**Search among crystals that contain lanthanum by transverse speed of sound**

A transverse speed of sound of 2.2 km/s, within 0.1 km/s, is the target for a search among 11 crystals that contain lanthanum. Each candidate is calculated in turn with PBE in the unnamed plane-wave code.

The volume per atom of each candidate is known from earlier calculations and is listed below.

```
candidate            volume per atom (Å³)
La4Zr3HfO14 (R-3m)                  14.52
CaLaBi2O6 (Fm-3m)                   17.07
LaYAl2O6 (Imm2)                     10.82
LaZnPt2 (P4/mmm)                    19.64
CaLaTi2O6 (Fm-3m)                   12.05
LaAl3Pd (I4mm)                      20.65
LaLu3S4 (Pm-3m)                     21.18
CaLa2CdAg4 (P4/mmm)                 25.33
LaScSi2O7 (C2)                      13.06
LaScAlBiO6 (R3)                     13.58
La4Bi3Sb (Pm-3m)                    36.43
```

For crystals that contain lanthanum, earlier results indicate that the transverse speed of sound is mostly lower where the volume per atom is larger. Candidates are chosen accordingly.

The transverse speed of sound of CaLa2CdAg4, taken first, comes out as 1.4 km/s.

As the last value lies below the target, LaAl3Pd, with a smaller volume per atom of 20.65 Å³, follows. It yields 2.8 km/s.

A straight line through the last two results puts the target at a volume per atom of about 22.66 Å³. Of the remaining candidates, LaLu3S4 comes nearest (21.18 Å³) and gives 2.2 km/s.

The target of 2.2 km/s is met, so this is the crystal that was looked for.